## A target elastic constant C44 among crystals that contain tin

Among 12 crystals that contain tin, we look for one with an elastic constant C44 of 50.9 GPa within 3.0 GPa. PBE calculations in VASP handle one candidate after the other.

Earlier calculations give the mean nearest-neighbour distance of each candidate, listed below.

```
candidate         structure  mean nearest-neighbour distance (Å)
SnO2                 rutile                                2.092
RbSnBr3    cubic perovskite                                3.176
Si2Sn                 I-4m2                                2.512
SnPbO3     cubic perovskite                                2.234
Na2LiSn            P6_3/mmc                                3.116
ScGe4Sn3              Pm-3m                                2.878
Si3GeSn2               P3m1                                2.458
Mg2Sn          antifluorite                                2.948
SrSnO3     cubic perovskite                                2.226
WSn2                 P6_222                                2.924
SnO2                 P3_221                                1.971
Sn3As4                P-43m                                2.686
```

Earlier results for crystals that contain tin show that those with a larger mean nearest-neighbour distance mostly have a lower elastic constant C44. This guides the choice among the candidates. The first candidate is SnPbO3, with an elastic constant C44 of 75.8 GPa. Too high, so we choose Si2Sn, whose mean nearest-neighbour distance is larger at 2.512 Å. Its result is 52.0 GPa. The result falls within the tolerance of the target, so this crystal is the one sought, found after two runs.